Calculations with PBEsol in VASP are used to determine the shear strain between [11-20] and [1-100] at which Al3Ga2N5 (R3m) attains a minimum direct gap of 2.71 eV, to within 0.01 eV. At our disposal are runs at the settings 0, +1.5, +3 and +4.5 % and at no others, and it is within this set that the answer has to be found.

The first run, at 0 %, gives 2.83 eV.

The search began at an end of the available settings, where the result proved too high. With every remaining option on the opposite side, the natural next step was +1.5 %, and it produced 2.77 eV.

A straight line through the last two runs reaches the target at about +3.0 %. The nearest available setting is +3 %, which gives 2.71 eV.

The result falls within the tolerance of the target, and the search is complete after three runs.